For Ga3In3As5N (Pm), the question was at which strain along [001] under uniaxial stress its volume per atom would equal 24.06 Å³, to within 0.02 Å³. Runs with PET-OMat-S in UPET 0.3.1 were made to answer it. Only the settings -1.6, -0.8, 0, +0.8 and +1.6 % were available for the runs.

At -1.6 %, the first run gave 23.84 Å³. The result up to this point had been too low. As stretching a crystal usually gives it more volume, 0 % lay on the side that should correct this, and it gave 24.06 Å³. The search was therefore finished, having reached 24.06 Å³ within the tolerance.